Question: which strain along [010] under uniaxial stress gives Ba2CuO3 (Immm) a volume per atom of 16.725 Å³, to within 0.020 Å³? Runs with VASP at the PBEsol level settle it. We can run at -2.4, -1.2, 0, +1.2 and +2.4 % and at no other setting.

The run at −1.2 % comes first and gives 16.472 Å³. So far the result is too low, and stretching a crystal usually gives it more volume. The search therefore moves to 0 %, with 16.557 Å³. A linear estimate from the last two runs puts the target at about +2.4 %, so we run the closest setting, +2.4 %, and get 16.737 Å³. This lies close enough to the target of 16.725 Å³, and the search is complete after three runs.